# A worked search through crystals that contain strontium for a given transverse speed of sound

Among 10 crystals that contain strontium, the one with a transverse speed of sound of 2.357 km/s is to be found, to within 0.070 km/s. The candidates are calculated one at a time in MACE with MACE-MPA-0.

Each candidate has a known mean atomic mass, and these values are listed in the following table.

```
candidate     structure  mean atomic mass (u)
SrTiO2              R3m                 41.87
Sr2HfFeO6         Fm-3m                 50.56
Cs2Sr2Br3Cl3      P-4m2                 78.71
Rb5Sr2As3        I4/mmm                 82.73
Ba2SrPb3O9           Pm                 75.19
Sr3Ta2SnO9       P4/mmm                 59.16
Sr2Au2AsP         P-6m2                112.51
Sr2TiReO6         Fm-3m                 50.53
K5Sr2Sb3         I4/mmm                 73.60
KSrNbPO6          F-43m                 34.66
```

Among crystals that contain strontium, a higher mean atomic mass has mostly been found together with a lower transverse speed of sound in earlier results. The search is guided by this rule.

1. A value of 3.180 km/s is obtained for Sr3Ta2SnO9, the first candidate.
2. The result lies above the target. For this reason Rb5Sr2As3 is taken next, as its mean atomic mass is higher (82.73 u). A value of 1.677 km/s is obtained.
3. From the last two results, a straight line suggests a mean atomic mass of about 72.07 u. The candidate closest to this is K5Sr2Sb3, with 73.60 u, and a value of 1.811 km/s is found.

The search ends without a match. From the results obtained so far and the rule used to guide the search, the wanted crystal is expected to have a mean atomic mass between 59.16 u and 73.60 u, but none of the untried candidates falls in that range. The closest result, 1.811 km/s, was obtained for K5Sr2Sb3.